This search covers 11 crystals that contain antimony. It looks for a volume per atom of 26.2 Å³, within 0.6 Å³. Each run is a MACE-MPA-0 calculation in MACE for a single candidate. The candidates and their known mean atomic masses are as follows.

```
candidate,structure,mean atomic mass (u)
Li2AuSb,F-43m,83.15
Ca8Bi3SbO2,Amm2,78.67
AlInSbAs,P3m1,84.62
In3SbAsP,Imm2,95.35
TaSbSe4,Cmmm,103.10
MgSiSb2,Pna2_1,73.98
Al4Sb2AsP,Pm,57.17
CsSbH2O4,P2_1,40.09
BaIn2SbP,P6_3mc,103.94
Ba2SbAsO6,P4/mmm,56.73
Ba8Sb2AsP,Amm2,120.67
```

Among crystals that contain antimony, a higher mean atomic mass mostly goes with a larger volume per atom. Earlier results show this. The search uses it as a guide.

The first calculation is for Li2AuSb. The result is 18.0 Å³. Too low. The next pick is BaIn2SbP, whose mean atomic mass is higher, at 103.94 u. It gives 33.0 Å³. A straight line through the last two results puts the target at a mean atomic mass of about 94.52 u. Among those left, In3SbAsP comes nearest, at 95.35 u. It gives 30.6 Å³. Since the value is too high, AlInSbAs follows. Its mean atomic mass of 84.62 u is lower. The calculation gives 29.7 Å³. Outcome: no crystal found. Range expected for the mean atomic mass: 83.15 u to 84.62 u. This range follows from the results so far and the search rule. No untried candidate lies within it. Closest result: 29.7 Å³, obtained for AlInSbAs. Runs made in total: four runs.